### Finding the biaxial strain in the (0001) plane at which Al7Sb3As4 (R3m) reaches a target mean nearest-neighbour distance

The mean nearest-neighbour distance of Al7Sb3As4 (R3m) should come to 2.5344 Å, within 0.0007 Å. Calculations in VASP 6.6.1 with PBE show at which biaxial strain in the (0001) plane this happens. Runs are possible only at -0.5, 0, +0.5 and +1 %.

A run at −0.5 % opens the search with 2.5323 Å. Because stretching a crystal usually moves its atoms apart, a value that is too low calls for a step toward +0.5 %. That run yields 2.5394 Å. A straight line through the last two runs reaches the target near −0.20 %. The nearest available setting is 0 %, which gives 2.5359 Å. −0.5 % and 0 % sit next to each other in the list of settings. Their results enclose 2.5344 Å, but each misses it by more than the tolerance. The search stops here with 0 % as the closest, at 2.5359 Å. A straight line between the two points crosses the target near −0.21 %.

All runs described above appear here in the order of their execution.

| strain (%) | mean nearest-neighbour distance (Å) |
|---|---|
| −0.5 | 2.5323 |
| 0.5 | 2.5394 |
| 0 | 2.5359 |